Using VASP 6.6.1 with PBEsol0, I determine which of 16 crystals that contain tin has a band gap of 2.90 eV, to within 0.20 eV, by calculating one candidate after another. I took the crystal structures from a previous relaxation with r2SCAN.

The table lists the known mean atomic mass of each candidate.

```
candidate     structure  mean atomic mass (u)
Sr2TiSnO6         Fm-3m                  43.8
Cu4Hg2GeSnS8       Amm2                  68.9
CdSnP2            I-42d                  73.3
Ba2TiSnO6         Fm-3m                  53.7
BaSn2PbO6          Amm2                  67.8
BaSrTiSnO6        F-43m                  48.8
Sc2Cd3SnO8           Cm                  48.1
SnSiO3             P2/c                  39.0
CdCu2SnSe4        I-42m                  84.3
CdSnP2            P-4m2                  73.3
SiGeSn2Se4S4         C2                  65.2
Na4SnO3              Cc                  32.3
SnPb2Te2Se         Imm2                 144.5
TiGeSn2Se4S4         C2                  66.8
ZrGeSn2Se4S4         C2                  70.4
Tl2SnCl6          Fm-3m                  82.2
```

Guide for the search: among crystals that contain tin, earlier results show that a higher mean atomic mass mostly comes with a smaller band gap. Run 1: Sr2TiSnO6, with a band gap of 5.47 eV. The last value is too high. I continue with CdCu2SnSe4, whose mean atomic mass of 84.3 u is higher, and get 1.13 eV. The linear estimate points to a mean atomic mass of about 67.8 u. I take BaSn2PbO6, whose mean atomic mass of 67.8 u is nearest among the remaining ones, and get 3.14 eV. I estimate with a straight line through the last two results that the target lies at a mean atomic mass of about 69.8 u. The nearest remaining candidate, ZrGeSn2Se4S4 (70.4 u), gives 2.98 eV. The result is close enough to 2.90 eV, so this crystal is my answer.